I search for the biaxial strain in the (001) plane at which the density of WP2 (Cmc2_1) comes to 9.17 g/cm³, accepting a deviation of 0.02 g/cm³. Each run is a PBEsol calculation in the unnamed code. Only the following settings can be computed: -2, -1, 0, +1 and +2 %.

A first run at 0 % yields 9.40 g/cm³.

So far the value is too high. From physics, stretching a crystal usually lowers its density. I therefore continue with +1 %, and the result is 9.28 g/cm³.

The straight line through the last two runs crosses the target at about +1.9 %. I therefore calculate at +2 %, the nearest setting, which yields 9.16 g/cm³.

The result lies within the tolerance, and I end the search.